# Biaxial strain in the (001) plane as a means to set the mean nearest-neighbour distance of SiGe (zinc blende)

The aim here is to find the biaxial strain in the (001) plane that gives SiGe (zinc blende) a mean nearest-neighbour distance of 2.3853 Å, within 0.0010 Å. All runs use Tersoff, in LAMMPS 22 Jul 2025. Runs are available only at -1.5, -0.75, 0, +0.75 and +1.5 %.

At 0 %, the first run gives 2.3996 Å.

The result so far is too high. Since stretching a crystal usually moves its atoms apart, the next setting is -0.75 %. It gives 2.3925 Å.

A straight line through the last two points crosses the target at about -1.51 %. The run at -1.5 %, the nearest setting, gives 2.3857 Å.

This lies close enough to the target of 2.3853 Å. The search stops after three runs.

Every run described so far appears in the table below, in the order in which it was done.

| strain (%) | mean nearest-neighbour distance (Å) |
|---|---|
| 0 | 2.3996 |
| -0.75 | 2.3925 |
| -1.5 | 2.3857 |